### Which of the crystals of space group I-4 has the wanted density: work so far

Which of the 9 crystals of space group I-4 reaches a density of 4.57 g/cm³, within 0.05 g/cm³? We answer this by calculating candidates one at a time with PBEsol in GPAW.

The following table lists the mean atomic mass of each candidate, known before the search.

```
candidate    mean atomic mass (u)
SnPbS4                         76
GaIn2SbAs4                     90
CuAgHgSiSe4                    89
Ga4InAs5                       77
GaInCdSiAs4                    78
Li2GePbTe4                    101
Li2GePbS4                      53
ZnCu2SiTe4                     91
Li2GePbSe4                     76
```

For crystals of space group I-4, previous results suggest that the mean atomic mass and the density tend to rise together: a higher mean atomic mass mostly means a higher density. The search makes use of this. The search begins with GaInCdSiAs4, with a density of 5.28 g/cm³. Since the value is too high, we picked SnPbS4, which has a lower mean atomic mass of 76 u. The result is 4.59 g/cm³. The result lies close enough to 4.57 g/cm³, which makes this crystal the one we wanted. The search ended after two runs.